The film height of SnTeSe (single layer) is to be brought to 3.359 Å, within 0.005 Å, by adjusting the biaxial strain in its plane. Each setting is calculated with LDA using CP2K. Calculations are available only at the following settings: 0, +1.2, +2.4 and +3.6 %.

A first calculation at +1.2 % gives 3.329 Å.

That falls short of the target, but one point alone does not indicate which way to go. A second run at 0 % gives 3.362 Å.

This is within the tolerance, and the search ends after two runs.

An interpolation between the runs places exactly 3.359 Å at about +0.11 %.